For MgO2 (Pa-3), the strain along [001] under uniaxial stress is sought at which the maximum zone-centre phonon frequency without LO shift equals 916.6 cm⁻¹ to within 0.9 cm⁻¹. The calculations employ r2SCAN and were run in the unnamed code. Runs are possible at -3, -1.5, 0, +1.5 and +3 % and at no other settings.

The initial run was made at -1.5 % and produced 913.3 cm⁻¹. The result lies below the target. Since one run alone does not indicate the direction of change, a further calculation was performed at +1.5 %. It gave 904.4 cm⁻¹.

On a straight-line estimate through the last two results, the target lies at about -2.6 %. The next run was therefore made at -3 %, the nearest possible setting, and gave 917.2 cm⁻¹. The result is within the tolerance, so no further runs are required.